# Selecting from films that contain tellurium by band gap

We search 10 films that contain tellurium for a band gap of 1.63 eV within 0.06 eV, calculating each candidate separately with PBE in the unnamed plane-wave code.

Earlier calculations supply these values of the mean nearest-neighbour distance for the candidates:

```
candidate             crystal structure    film  mean nearest-neighbour distance (Å)
LaScTe(100)                      P4/nmm  11.1 Å                                 3.12
Cd5Te4Se(010)                       R3m   9.3 Å                                 2.76
Mg6Te2SeS3(10-10)                  P31m   6.4 Å                                 2.48
ZnHg2TeS2(100)                     Imm2   4.3 Å                                 2.41
ZnCdTeSe(11-20)                     R3m  10.9 Å                                 2.55
CsVAs2Te7(100)                       C2   5.3 Å                                 2.73
Pb4TeSeS2(11-20)                    R3m  11.0 Å                                 2.80
ZnCdTe2(11-20)                     P3m1   9.0 Å                                 2.70
Zn3Cd3TeSe3S2(10-10)               P31m  18.9 Å                                 2.46
AlGaTeO6(100)                   P-42_1m   4.6 Å                                 1.82
```

Among films that contain tellurium, a larger mean nearest-neighbour distance mostly goes with a smaller band gap, according to earlier results. The search uses this to pick candidates.

For Pb4TeSeS2(11-20), the first candidate, the calculation yields 0.81 eV.

The result falls short of the target. We pick Zn3Cd3TeSe3S2(10-10), with a smaller mean nearest-neighbour distance of 2.46 Å, and obtain 1.29 eV.

To raise the value, the next candidate is ZnHg2TeS2(100), with a smaller mean nearest-neighbour distance of 2.41 Å. It gives 1.61 eV.

This crystal reaches the target of 1.63 eV within the tolerance, and the search stops.